Search over biaxial strain in the (111) plane for a chosen in-plane stress of MnHg (CsCl type)

Target: an in-plane stress of −2.71 GPa for MnHg (CsCl type), within 0.50 GPa. Setting varied: biaxial strain in the (111) plane. Each run is calculated with PBE in VASP. Calculations can be performed at -3, -1.5, +1.5 and +3 % only.

Starting at −3 %, the run returns −5.71 GPa. It is known that more stretching needs more tensile stress. As the value so far is too low, +1.5 % is the appropriate next setting. It yields 2.33 GPa. From the last two runs, a linear estimate places the target at about −1.3 %. At −1.5 %, the nearest setting available, the result is −2.70 GPa. The result matches the target −2.71 GPa within the tolerance, so no further runs are needed.